Calculations with PBE in VASP 6.6.1 are used to find the biaxial strain in the (11-20) plane at which Ti3SiC2 (P6_3/mmc) has a volume per atom of 12.35 Å³, within 0.02 Å³. Calculations can be performed at -0.75, 0, +0.75 and +1.5 % only.

The initial run is made at 0 % and gives 12.08 Å³. It is known that stretching a crystal usually gives it more volume. As the value so far is too low, +0.75 % is the appropriate next setting. It yields 12.22 Å³. Drawing a straight line through the last two results puts the target near +1.45 %. The next run uses +1.5 % and gives 12.36 Å³. That lies within the tolerance, which ends the search.